Among 9 crystals that contain silicon, one with an extinction coefficient at 193 nm of 2.315 within 0.030 is sought. Candidates are calculated one after the other with PBEsol using VASP.

The band gap of each candidate is known from earlier calculations and is listed in the following table.

\begin{tabular}{lr}
\hline
candidate & band gap (eV) \\
\hline
Nb5Si3 (P6\_3/mcm) & 0.0 \\
Cd2Si (antifluorite) & 0.0 \\
MgCd7Si4 (P-43m) & 0.0 \\
ZnSiN2 (Pna2\_1) & 3.4 \\
Fe2CoSi (F-43m) & 0.0 \\
GeSiO3 (cubic perovskite) & 2.4 \\
SiSn6O8 (F-43m) & 1.3 \\
Ca2Ag3AuSi2S8 (P2) & 1.1 \\
SiO2 (P3\_221) & 5.7 \\
\hline
\end{tabular}

In selecting candidates, use is made of the observation, based on earlier results for crystals that contain silicon, that a larger band gap is mostly associated with a lower extinction coefficient at 193 nm.

Starting with GeSiO3, the calculated extinction coefficient at 193 nm is 1.674.

Since the result falls short of the target, the next candidate is chosen with a smaller band gap. This is Nb5Si3, with a band gap of 0.0 eV, and its calculation yields 2.302.

This crystal is therefore the one that was sought, and the search ends after two runs.